Our task concerns LiGaO2 (P4/mmm). We look for the strain along [100] under uniaxial stress at which its band gap is 0.985 eV, within 0.007 eV. The calculations use PBE and run in FLEUR. The crystal structures were relaxed before these calculations. This was done with another method, PBEsol. Only the following settings can be chosen for a run: -3.6, -2.4, -1.2 and 0 %.

Let us start with 0 %. The result is 1.128 eV.
The first run sat at one end of the range of settings, and its result came out too high. That leaves settings on one side only. The next run, at -2.4 %, gives 1.040 eV.
A straight line through the two latest points crosses the target at roughly -3.9 %. So we go to -3.6 %, the nearest setting. This gives 0.985 eV.
This is within the tolerance. So the search stops here.